Calculations with PET-OMAD-S in UPET are used to search 9 films with (110) faces that contain tellurium for one whose surface energy comes to 0.513 J/m², allowing a deviation of 0.020 J/m², with one candidate calculated at a time.

Previous calculations supply the mean nearest-neighbour distance of all candidates considered here, which are listed in the following table.

```
candidate,crystal structure,film,mean nearest-neighbour distance (Å)
Li2GaPTe(110),P4/mmm,10.1 Å,2.53
Cs2Te(110),Pnma,9.7 Å,3.67
LiInTe2(110),I-42d,4.6 Å,2.81
ZnCdTe2(110),I-42d,6.7 Å,2.63
CoTe2(110),Pa-3,4.4 Å,2.44
Zr5Te4(110),I4/m,22.8 Å,2.91
Pb3TeSe2(110),P2/m,3.8 Å,2.82
InTe(110),C2/m,8.3 Å,2.91
ZnTe(110),zinc blende,4.3 Å,2.56
```

Among films with (110) faces that contain tellurium, a larger mean nearest-neighbour distance has mostly gone together with a lower surface energy in earlier results, which provides a guide for the search.

The search begins with LiInTe2(110), whose surface energy comes out as 0.205 J/m². The result is too low, so a candidate with a smaller mean nearest-neighbour distance is needed, and CoTe2(110), at 2.44 Å, gives 0.760 J/m². A linear estimate from the two latest results gives a mean nearest-neighbour distance of about 2.60 Å for the target, and ZnCdTe2(110), which at 2.63 Å comes nearest among the remaining crystals, gives 0.303 J/m². A straight line through the last two results puts the target at a mean nearest-neighbour distance of about 2.54 Å. Among the remaining candidates, Li2GaPTe(110) comes nearest, with 2.53 Å, and it gives 0.326 J/m². After four runs, the search ends without a match. Taken together with the rule that guided the selection, the results so far place the wanted crystal at a mean nearest-neighbour distance between 2.44 Å and 2.53 Å, yet none of the candidates still untried falls within that interval. The closest result obtained was that of Li2GaPTe(110), at 0.326 J/m².